I wanted to find the pressure at which the band gap of AlB3N4 (Imm2) reaches 1.520 eV, within 0.040 eV, using PBE+D3(BJ) calculations in VASP. My runs are restricted to a fixed set of settings, namely 0, 2, 4, 6 and 8 GPa.

At 0 GPa, the first result was 2.261 eV. Because the first result was too high at the extreme setting, only one side of the range is left to search. I took 4 GPa next and obtained 1.808 eV. The linear estimate from the two latest runs is 6.5 GPa. Taking the nearest setting, 6 GPa, I obtained 1.643 eV. From a straight line through the last two runs I expected the target near 7.5 GPa. The run at 8 GPa, the nearest setting, gave 1.502 eV. The result lies within the tolerance of the target, so no further runs are needed.